This section searches 12 crystals that contain gallium for one with a minimum direct gap of 3.3 eV, within 0.1 eV, calculating one candidate at a time with LDA in CP2K.

Earlier calculations give the following values of volume per atom for the candidates.

| candidate | structure | volume per atom (Å³) |
|---|---|---|
| Sc2GaInO6 | R3 | 11.15 |
| GaHO2 | Pmn2_1 | 7.64 |
| GaAlN2 | Pca2_1 | 10.68 |
| Sc2GaInN4 | Cmmm | 10.93 |
| Sc6GaInN8 | C2/m | 10.91 |
| Al2GaInP4 | Pmm2 | 21.03 |
| Al3GaIn2N6 | Cm | 11.87 |
| Ga2InP3 | I-4m2 | 21.36 |
| AlGaInAs3 | Cm | 23.90 |
| GaIn4BP6 | Cm | 21.41 |
| GaInCdO4 | Imma | 12.41 |
| GaInTl2Se4 | I-42m | 25.49 |

In earlier results for crystals that contain gallium, those with a larger volume per atom were mostly the ones with a smaller minimum direct gap. This is used to pick the next candidate. For GaIn4BP6, the first candidate, the result is 0.4 eV. For GaHO2, chosen for its smaller volume per atom of 7.64 Å³ after a result that was too low, the calculation gives 3.6 eV. A straight line through the last two results puts the target at a volume per atom of about 8.93 Å³. Of the candidates left, GaAlN2 comes nearest (10.68 Å³), and it gives 3.2 eV. That is close enough to 3.3 eV, so the search stops after three runs.